Goal: among 9 crystals of space group R3m that contain nitrogen, find one with a shear modulus of 141.2 GPa, within 4.0 GPa. Shear modulus is calculated one candidate at a time with MACE-MPA-0 in MACE.

Earlier calculations supply formation energy for all candidates, listed below.

```
candidate	formation energy (eV/atom)
Sc4Al3N7	-1.5900
Al5P4N	-0.6216
Al5As2P2N	-0.5273
In5P4N	-0.0837
Al3InSb3N	-0.1736
AlGa4P2N3	-0.4377
HfTi2Nb2N5	-1.4614
Ga5P4N	-0.3213
B5P4N	-0.2920
```

The choice follows a trend seen before in crystals of space group R3m that contain nitrogen. A higher formation energy there mostly means a lower shear modulus. Starting point Al3InSb3N, result 16.9 GPa. The result is below target, so Sc4Al3N7, with a lower formation energy of -1.5900 eV/atom, is next. It gives 141.1 GPa. That matches the target of 141.2 GPa, so this crystal is the answer. Search closed after two runs.